## Worked example: the biaxial strain in the (110) plane at which InCuSe2 (I-42d) reaches a given volume per atom

For InCuSe2 (I-42d) we seek the biaxial strain in the (110) plane that brings its volume per atom to 24.08 Å³, allowing a tolerance of 0.03 Å³. The calculations are run with PBEsol in the unnamed code. We are restricted to the settings 0, +0.8, +1.6 and +2.4 %, since runs are possible at these and at no others.

The opening run is made at +1.6 %, and it returns 24.50 Å³. As the current value is too high and stretching a crystal usually gives it more volume, the search moves to +0.8 %. This gives 24.28 Å³. The straight line through the last pair of points crosses the target at about +0.07 %, so the next run is at 0 %, the nearest setting. It yields 24.07 Å³. This is within the tolerance, so the search stops here.